Here we search 9 crystals of space group R-3 that contain platinum for a volume per atom of 19.8 Å³, allowing 0.2 Å³ either way. Every calculation is a PBEsol run in the unnamed code, made for one candidate before moving on.

The mean atomic mass of each candidate is already known and is given in the table below.

| candidate | mean atomic mass (u) |
|---|---|
| Y3Pt4 | 149.6 |
| NiPt3As8 | 103.6 |
| PdPt3Se8 | 110.3 |
| CdPtF6 | 52.7 |
| CoPtCl6 | 58.3 |
| Ni3PtAs8 | 80.9 |
| Pt2Bi3Sb | 189.8 |
| CoPtF6 | 46.0 |
| Pd3PtSe8 | 95.5 |

Earlier results for crystals of space group R-3 that contain platinum show that those with a higher mean atomic mass mostly have a larger volume per atom. We use this to guide the choice.

We begin with NiPt3As8, and its volume per atom is found to be 17.3 Å³.

To bring the value up, we move to PdPt3Se8, whose mean atomic mass of 110.3 u is higher. Its result is 19.2 Å³.

Since the value is too low, we choose Y3Pt4, with a higher mean atomic mass of 149.6 u, and obtain 19.9 Å³.

This is the crystal that meets the target of 19.8 Å³, and we stop after three runs.